Find the biaxial strain in the (10-10) plane at which Si3Ge (P3m1) has a strain normal to the plane of -0.5 %, within 0.1 %. The runs use LDA in GPAW. We may compute the crystal at -2, -1, +1 and +2 % and at no other setting.

The first run, at +2 %, gives -0.9 %.
Because a crystal that is stretched in a plane usually gets thinner across it, a result that is too low calls for +1 % next. It gives -0.5 %.
The result meets the target -0.5 % within the tolerance, so no further run is needed.